**Screening crystals of space group Cm that contain nitrogen for a target transverse speed of sound**

I was looking for one among 14 crystals of space group Cm that contain nitrogen with a transverse speed of sound of 4.24 km/s, to within 0.10 km/s. Each candidate was calculated in turn in UPET using PET-OMat-S.

Values of volume per atom for all candidates were available from earlier calculations, as follows:

| candidate | volume per atom (Å³) |
|---|---|
| AlGa2As2N | 18.844 |
| Sc2AlGaN4 | 10.420 |
| ScAl2B5N8 | 8.025 |
| ScAl2Ga3N6 | 11.826 |
| AlIn6As5N2 | 24.155 |
| Hf2Ta2NbCN4 | 11.382 |
| ScGa5N6 | 12.231 |
| Al3GaIn2N6 | 12.447 |
| Sc3Al2InN6 | 10.837 |
| Nb3CrC2N2 | 10.695 |
| In4SbPN2 | 22.854 |
| Al4Ga4AsN7 | 12.390 |
| Ga4In2AsN5 | 14.839 |
| HfW2SnN4O4 | 14.160 |

Among crystals of space group Cm that contain nitrogen, earlier results showed volume per atom and transverse speed of sound mostly moving in opposite directions: a larger volume per atom usually meant a lower transverse speed of sound. This guided the choice.

The first candidate was ScAl2Ga3N6, and its transverse speed of sound came out as 4.41 km/s. Since the value was too high, I went for Al3GaIn2N6, with a larger volume per atom of 12.447 Å³. It came out at 4.19 km/s. Since that was close enough to 4.24 km/s, this crystal was the one sought.